At which strain along [100] under uniaxial stress does the volume per atom of Rb2BrF (P4/mbm) reach 32.215 Å³, within 0.030 Å³? Calculations with MACE-MPA-0 in MACE 0.3.16 answer this. The available settings are limited to -1, -0.5, 0, +0.5 and +1 %.

The search starts at 0 %, with a result of 32.476 Å³.

So far the result is too high, and because stretching a crystal usually gives it more volume, the search moves to −1 %: 32.197 Å³. This meets the target within the tolerance. The search ends after two runs.